The task is to find which of 12 crystals that contain copper has a formation energy of -0.670 eV/atom, within 0.100 eV/atom. The formation energy is calculated for one candidate at a time, with PBEsol in VASP. The table below gives the known mean atomic mass of each candidate.

```
candidate              mean atomic mass (u)
Cu2Ag2Au3Sn2 (P3m1)                     130
InNi3Cu3Sn (Pmm2)                        75
Mg3Cu2O5 (I4/mmm)                        28
Ni4CuAuSn2 (Amm2)                        92
ScCuW2O8 (C2/c)                          50
Cu3TeSe (Pm)                             79
Al3Ni2Cu (Pm)                            44
KTiCuN2 (P-4m2)                          36
Ba2LaTaCu2O8 (P4/mmm)                    61
CuBr (P6_3/mmc)                          72
Cu2W (P6/mmm)                           104
TiNbCu2 (Pmmm)                           67
```

Earlier results cover crystals that contain copper. In them, a higher formation energy usually accompanies a higher mean atomic mass. That trend guides which candidate comes next.

The first candidate is TiNbCu2. Its formation energy comes out at 0.009 eV/atom. The result is too high. Next comes Al3Ni2Cu, with a lower mean atomic mass of 44 u. Its value is -0.263 eV/atom. This lies above the target. The search moves to a lower mean atomic mass. The candidate is KTiCuN2 (36 u), and it gives -0.672 eV/atom. This is the crystal sought. The search is complete.